**Crystals of space group Imm2 that contain sulfur screened by band gap**

Which of 9 crystals of space group Imm2 that contain sulfur has a band gap of 1.17 eV, within 0.06 eV? The band gap is calculated with PBEsol in GPAW 26.7.0, one candidate at a time. For each candidate, the mean atomic mass is already available:

| candidate | mean atomic mass (u) |
|---|---|
| Zn5TeSe2S2 | 67.7 |
| Zn3SeS2 | 56.5 |
| CsTlP2S6 | 59.2 |
| Lu4Cu4Se7S | 96.2 |
| Mg4Cd4TeSe3S4 | 65.0 |
| Ga2Sb2Te4SeS | 100.4 |
| Hg5TeSe2S2 | 135.3 |
| Cd5TeSe2S2 | 91.2 |
| Hg5SeS4 | 121.0 |

Previous results for crystals of space group Imm2 that contain sulfur suggest a link: a higher mean atomic mass mostly comes with a smaller band gap. The choice of candidates follows this. The first candidate is Zn3SeS2. Its band gap comes out as 1.70 eV. Since the value is too high, Mg4Cd4TeSe3S4 is chosen next for its higher mean atomic mass, 65.0 u. It gives 1.17 eV. Mg4Cd4TeSe3S4 gives 1.17 eV, which meets the target. The search needed two runs.